This search looked among 15 crystals of four elements for one with an effective hole mass of 2.933 mₑ, within 0.100 mₑ, calculating one candidate after another with WC in SIESTA. These calculations used structures relaxed previously with PBEsol. For each candidate the minimum direct gap was known from earlier calculations, as listed in the following table.

```
candidate            minimum direct gap (eV)
SrHf2SnO6 (Pmm2)                         3.0
Zr2HfSiO8 (I-4)                          4.2
Al2Ga2SbAs3 (Fmm2)                       0.8
ZnBe3Se2S2 (R3m)                         3.0
LaScAl2O6 (I-42m)                        3.1
TiGe2SnO6 (P4mm)                         2.5
Y2SiGeO7 (Cm)                            4.5
LaYIn2O6 (P3m1)                          1.6
ZrSnPb2O6 (P4/mmm)                       2.3
Sr3ZrHfO7 (I4mm)                         3.4
Sr3Hf2SnO9 (P-3m1)                       4.5
YScAlN3 (Imm2)                           1.0
Y2ScAlO6 (P-6m2)                         3.1
Al2Ga3Sb3As2 (Imm2)                      0.3
ZrTi2Pb3O9 (Cm)                          2.5
```

Previous results for crystals of four elements indicated that the effective hole mass mostly rose with the minimum direct gap, those with a larger minimum direct gap having a larger effective hole mass. The search followed this.

1. The search began with ZrTi2Pb3O9, which gave 0.523 mₑ.
2. The result was too low. Next came Y2SiGeO7, with a larger minimum direct gap of 4.5 eV, which gave 2.886 mₑ.

Its result matched 2.933 mₑ within the tolerance, which made it the crystal looked for.